Search over biaxial strain in the (001) plane for a target strain normal to the plane of HfTiPb2O6 (Pmm2)

The target was a strain normal to the plane of 1.562 %, within 0.100 %, for HfTiPb2O6 (Pmm2), to be reached by choosing the biaxial strain in the (001) plane. The calculations were done with PET-MAD-S 1.6 in UPET. Only -1, -0.5, +0.5 and +1 % were available as settings for the runs.

At -0.5 %, the first result was 0.718 %. The value so far was too low. Since a crystal that is stretched in a plane usually gets thinner across it, the next run used -1 %, which gave 1.564 %. The result matched the target of 1.562 % within the tolerance, and no further runs were made. Interpolating between the runs put exactly 1.562 % at about -0.999 %.